The question is at which compressive stress along z the minimum direct gap of Mg2Ge (antifluorite) reaches 1.60 eV, within 0.02 eV. Calculations with r2SCAN in the unnamed plane-wave code are used to answer it. The accessible settings are limited to -5, -3, -1 and 0 GPa, and the answer is therefore confined to these values.

Starting at −5 GPa, the calculation yielded 1.36 eV. Since the first run already sat at the end of the range and fell short of the target, the only settings left to test are on the opposite side. Setting −1 GPa was taken next and gave 1.61 eV. The target is thus met within the tolerance, and the search concludes.